The question addressed here is the strain along [100] under uniaxial stress needed for the transverse strain of SrI2 (Pnma) to reach 0.34 % within 0.05 %. It is answered by PET-MAD-S 1.6 calculations run in UPET. Calculations are available only at -1.5, -0.75, +0.75 and +1.5 %.

Beginning at -0.75 %, the calculation returns 0.23 %. So far the value is too low. It is known that a crystal that is stretched in one direction usually shrinks across it. The next run accordingly used -1.5 % and obtained 0.47 %. No available setting meets the tolerance. The results for -1.5 % and -0.75 %, which are neighbours, bracket the target of 0.34 % without reaching it. Of the two, -0.75 % comes closest at 0.23 %. Linear interpolation places the target at about -1.09 %.